Target: a surface energy of 0.923 J/m², within 0.020 J/m². Candidates: 13 films with (110) faces. Method: Stillinger-Weber in LAMMPS 22 Jul 2025, one candidate per run.

Earlier calculations provide the following values of mean nearest-neighbour distance.

```
candidate     crystal structure    film  mean nearest-neighbour distance (Å)
Zn2CdS3(110)             Cmc2_1  11.7 Å                               2.3767
HgSe(110)           zinc blende  17.4 Å                               2.6343
Cd3SeS2(110)             Cmc2_1  18.8 Å                               2.5435
ZnTe(110)           zinc blende  17.5 Å                               2.6418
HgTe(110)           zinc blende  14.0 Å                               2.7971
Cd2SeS(110)               I-42d   8.4 Å                               2.5521
CdS(110)            zinc blende  16.8 Å                               2.5266
CdZnS2(110)               I-42d   7.9 Å                               2.3957
HgS(110)            zinc blende   6.3 Å                               2.5366
CdSe(110)           zinc blende  11.0 Å                               2.6197
ZnSe(110)           zinc blende  11.9 Å                               2.4546
CdTe(110)           zinc blende  14.0 Å                               2.8173
ZnS(110)            zinc blende  17.0 Å                               2.3398
```

Among films with (110) faces, those with a larger mean nearest-neighbour distance mostly have a lower surface energy, according to earlier results. The search uses this trend.

1. For ZnTe(110), the first candidate, the surface energy is 0.720 J/m².
2. Since this is too low, a crystal with a smaller mean nearest-neighbour distance is taken next: CdS(110), with a mean nearest-neighbour distance of 2.5266 Å, which gives 0.919 J/m².

This is the crystal sought. In total, two runs were made.